### Screening crystals that contain lutetium for a target band gap

The target was a band gap of 2.890 eV, within 0.200 eV, and the candidates were 17 crystals that contain lutetium. I calculated them one at a time with LDA in GPAW 26.7.0.

The formation energy of each candidate was already known from earlier calculations:

```
candidate              formation energy (eV/atom)
LuPt3 (Cu3Au type)                         -1.054
LuPO4 (I4_1/amd)                           -3.325
LuNbO4 (I4_1/amd)                          -3.391
La2LuNbO7 (Ama2)                           -3.665
LuYB4C4 (P4/m)                             -0.489
LuRu2Sn (Heusler)                          -0.393
LuFe4P12 (Im-3)                            -0.767
LuRu2Si2 (I4/mmm)                          -0.862
LuBO3 (R-3c)                               -3.373
LuAlGa2S6 (R3)                             -1.127
Na3LuY2S6 (C2/m)                           -1.988
RbLuSe2 (R-3m)                             -1.721
Lu2SiGe (Pmn2_1)                           -0.865
LuNiSb (half-Heusler)                      -0.948
LuAlO3 (R-3)                               -3.541
LuNbSi2O8 (I-4m2)                          -3.254
LuTl3 (Cu3Au type)                         -0.247
```

In earlier results for crystals that contain lutetium, the band gap was mostly smaller when the formation energy was higher, which I used to pick the next candidate.

My first pick was LuAlGa2S6, with a result of 0.984 eV.

Since the value was too low, I went for Na3LuY2S6, with a lower formation energy of -1.988 eV/atom. It came out at 1.971 eV.

The result was below the target, so the next candidate needed a lower formation energy. I chose LuNbSi2O8 (-3.254 eV/atom), which gave 2.946 eV.

The result was within the tolerance, so the search among the crystals ended here after three runs.